Selecting among crystals that contain oxygen by their bulk moduli

The aim is to find, among 10 crystals that contain oxygen, one with a bulk modulus of 166 GPa to within 4 GPa. I compute the bulk modulus for one candidate at a time using SevenNet-l3i5 in SevenNet. Earlier calculations give the formation energy for each candidate, as summarised below.

| candidate | formation energy (eV/atom) |
|---|---|
| NaInO (P4/mmm) | -0.89 |
| TaPO (C2/m) | -1.33 |
| Al3BiO6 (Pm) | -2.40 |
| Sr2HfPbO6 (Fm-3m) | -2.50 |
| Y4Zr3HfO14 (R-3m) | -3.45 |
| Zr4GeO10 (R-3m) | -2.81 |
| K2NbSbO6 (Fm-3m) | -2.00 |
| LaSbO4 (Cmc2_1) | -2.35 |
| Sr2CuAuO4 (C2/m) | -1.58 |
| Ba2SrZr2Nb2O12 (R-3m) | -2.98 |

In earlier results for crystals that contain oxygen, candidates with a higher formation energy mostly showed a lower bulk modulus. I choose the next candidate accordingly. The first candidate is LaSbO4, for which I obtain 126 GPa. With the result below the target, I move to Ba2SrZr2Nb2O12, whose formation energy of -2.98 eV/atom is lower. The calculation gives 161 GPa. Too low. A crystal with a lower formation energy comes next, namely Y4Zr3HfO14 at -3.45 eV/atom, which gives 166 GPa. This crystal matches the target of 166 GPa within the tolerance, so it is the one I was looking for. The search took three runs.